# Matching a set maximum atomic spin moment: survey of films with (110) faces

The task is to find which of 12 films with (110) faces has a maximum atomic spin moment of 1.343 μB, to within 0.080 μB. The maximum atomic spin moment is calculated for one candidate at a time with PBE in Quantum ESPRESSO. Relaxed structures from PBEsol served as the starting point for these calculations. For each candidate, the density of states near the Fermi level from previous calculations is tabulated below.

| candidate | crystal structure | film | DOS within 0.2 eV of the Fermi level (states/eV per atom) |
|---|---|---|---|
| CoNiRu2(110) | Pmmm | 8.4 Å | 1.358 |
| Fe(110) | bcc | 11.8 Å | 1.031 |
| FeNiPt2(110) | Pmmm | 8.6 Å | 1.060 |
| FePt(110) | P4/mmm | 11.4 Å | 0.802 |
| Co5Pd2(110) | – | 9 Å, Pd at the surface | 1.076 |
| In2Fe3Rh5(110) | – | 10 Å, In at the surface | 0.657 |
| NiRh4(110) | – | 13 Å, Ni at the surface | 1.560 |
| FeCo(110) | – | 10 Å, Fe at the surface | 0.616 |
| CoPt2Mo(110) | – | 8 Å, Mo at the surface | 0.971 |
| CoPt(110) | – | 11 Å, Pt at the surface | 1.256 |
| FeRh(110) | – | 10 Å, Fe at the surface | 0.820 |
| Co(110) | fcc | 11.0 Å | 1.138 |

Past results for films with (110) faces suggest that a higher density of states near the Fermi level mostly means a smaller maximum atomic spin moment, and this is used to guide the search.

We began with Co(110), which gives 1.897 μB. Since the value is too high, the search moves to a higher density of states near the Fermi level and takes CoPt(110) (1.256 states/eV per atom), which yields 2.017 μB. The result for CoPt(110) does not follow the trend with density of states near the Fermi level, so the density of states near the Fermi level is clearly not all that counts. Being too high, this points towards a higher density of states near the Fermi level. The candidate CoNiRu2(110), with a density of states near the Fermi level of 1.358 states/eV per atom, gives 1.312 μB. That identifies the crystal sought. The search is complete after three runs.